Finding the thickness of a film with (10-10) faces that gives CdS (wurtzite) a desired band gap

To find out which thickness of a film with (10-10) faces gives CdS (wurtzite) a band gap of 1.6 eV, within 0.1 eV, we carry out a series of PBEsol calculations in GPAW. Calculations are available only at the following settings: 3.6, 7.2, 10.7 and 14.3 Å.

Starting at 14.3 Å, the result is 1.3 eV. The opening run was placed at the edge of the range of settings. Its result fell short of the target, which leaves only the settings on one side to explore. Moving to 10.7 Å gives 1.4 eV.

Continuing in the same direction to 7.2 Å gives 1.6 eV, as the previous step had not gone far enough. This is within the tolerance, so the search ends here after three runs.

To summarise the procedure, the runs are set out below in the order in which they were carried out.

| thickness (Å) | band gap (eV) |
|---|---|
| 14.3 | 1.3 |
| 10.7 | 1.4 |
| 7.2 | 1.6 |